Ta5NbC3 (Cm): mean nearest-neighbour distance as controlled by biaxial strain in the (100) plane

The question addressed here is what biaxial strain in the (100) plane gives Ta5NbC3 (Cm) a mean nearest-neighbour distance of 2.155 Å, to within 0.002 Å. Each step is a calculation with PET-MAD-S 1.6, carried out in UPET. The available settings are limited to -3, -2, -1 and 0 %.

At 0 %, the starting point, the result is 2.191 Å. It is known that stretching a crystal usually moves its atoms apart. As the value at this point was too high, -2 % was chosen next and returned 2.167 Å. Drawing a straight line through the last two results puts the target near -3.0 %. At -3 %, the nearest setting available, the value is 2.154 Å. That lies close enough to 2.155 Å, and the search stops after three runs.

All of the runs described above are given in the following table, in the order in which they were made.

| strain (%) | mean nearest-neighbour distance (Å) |
|---|---|
| 0 | 2.191 |
| -2 | 2.167 |
| -3 | 2.154 |